Searching crystals of four elements for a target minimum direct gap

Sought: a crystal among 13 crystals of four elements with a minimum direct gap of 1.61 eV, to within 0.20 eV. Calculations use G0W0@PBE in VASP, one candidate after another. Geometries come from a prior relaxation with PBEsol.

The mean atomic mass of each candidate is already known:

| candidate | mean atomic mass (u) |
|---|---|
| YScSi2O7 (C2) | 27.5 |
| AlGa2BN4 (P3m1) | 29.2 |
| AlIn2AsP2 (Imm2) | 65.6 |
| CaLiGaP2 (I-4m2) | 35.7 |
| Ba2Na2H3F3 (P-4m2) | 38.1 |
| SrTi2PbO6 (Pmm2) | 48.7 |
| MgCdSeS (Pmm2) | 61.9 |
| AlGaIn2Te6 (P1) | 109.2 |
| Al3Ga2As3P2 (Imm2) | 50.7 |
| Nb2B2SO7 (Cm) | 29.3 |
| AlGa3AsP3 (P3m1) | 50.5 |
| NbIn2SbO8 (P2) | 47.7 |
| ZrBN2Cl (I-4m2) | 33.1 |

Earlier results for crystals of four elements show that those with a higher mean atomic mass mostly have a smaller minimum direct gap, and this guides the choice. The first candidate is AlGaIn2Te6, and its minimum direct gap comes out as 1.30 eV. That is too low, so a crystal with a lower mean atomic mass comes next: AlIn2AsP2, with 65.6 u. It gives 1.75 eV. It is therefore the crystal that was sought, and no further candidates need checking.